For AlCuTe2 (I-42d), the biaxial strain in the (100) plane is sought at which a mean nearest-neighbour distance of 2.6007 Å is obtained, with a tolerance of 0.0020 Å. All runs were carried out with HSE06 in the unnamed code. Runs are possible at -3, -1.5, 0, +1.5 and +3 % only, and no other settings were considered.

The first calculation, at +1.5 %, gives 2.6246 Å. Because stretching a crystal usually moves its atoms apart, and the current value is too high, the search was moved to 0 %. There, 2.6125 Å was obtained.

A straight line through the last two results reaches the target at about -1.5 %. The nearest available setting, -1.5 %, gives 2.6004 Å. This is within the tolerance of the target, 2.6007 Å, and the search was ended after three runs.